The question here is which strain along [0001] under uniaxial stress gives Zn4Hg4SeS7 (P3m1) a minimum direct gap of 0.620 eV, within 0.008 eV, and we settled it with r2SCAN+D4 calculations in VASP. The geometries used here come from earlier relaxations with PBE. The available runs are restricted to -4.5, -3, -1.5 and 0 %, and intermediate settings were not computed.

The first run, at 0 %, gives 0.464 eV. With the first run at an extreme setting giving too low a value, there was only one way to go, and −3 % was run next, giving 0.581 eV. The last two runs, joined by a straight line, suggest roughly −4.0 %, and the nearest setting we could use, −4.5 %, yields 0.623 eV. That is close enough to the target, 0.620 eV, and the search stops here after three runs.